The question is which of 13 films that contain magnesium has an ionisation energy of 1.9 eV, within 0.1 eV. We calculate the ionisation energy one candidate at a time with r2SCAN in the unnamed code. For each candidate, the band gap from earlier calculations is listed below.

```
candidate          crystal structure    film  band gap (eV)
MgZnSeS(11-20)                  P3m1   6.0 Å            3.3
Mg4ZnO5(010)                    Immm   4.2 Å            3.2
Mg2Zn2SeS3(11-20)               P3m1   3.9 Å            3.6
Mg4VO5(001)                     I4/m   8.5 Å            0.4
MgZn2Cd3O6(10-10)               P31m  10.1 Å            1.3
BaMg2As2(11-20)                P-3m1  13.4 Å            1.7
Sr2MgSb2(100)                 Cmc2_1   4.7 Å            0.8
MgTe(10-10)                NiAs type  14.5 Å            1.7
Mg2SnS3(010)                    Immm  13.7 Å            1.3
MgTaNbO6(101)                P-42_1m   8.4 Å            3.3
MgTiO3(0001)                     R-3   4.7 Å            2.5
Mg2AlAgS4(100)                 I-42m  11.3 Å            2.0
MgSe(11-20)                 wurtzite  10.6 Å            3.5
```

Earlier work on films that contain magnesium gives a useful rule of thumb: larger band gap, mostly higher ionisation energy. That is what steers the next pick.

1. First up is Mg2AlAgS4(100), with an ionisation energy of 6.5 eV.
2. Too high. Next is Mg4VO5(001), whose band gap is smaller at 0.4 eV, and it gives 1.9 eV.

This is the crystal we were looking for, so the search stops after two runs.